Goal: a distance to the site's neighbours of 2.545 Å for MgZnHg2S4 (Pmm2), within 0.003 Å, by adjusting the share of S replaced by As. All runs use PBEsol in VASP. The workflow only runs at a fixed set of settings, so I can choose among 0, 6.25, 12.5 and 25 % and no other values.

Starting at 12.5 %, I get 2.556 Å. That is too high, and one run does not tell me which way to go, so I make a second run at 25 %. It gives 2.615 Å. Going the other way from the last step, I run at 6.25 % and obtain 2.543 Å. The search is complete after three runs, as the result falls within the tolerance. If I interpolate between the runs, exactly 2.545 Å corresponds to roughly 7.21 %.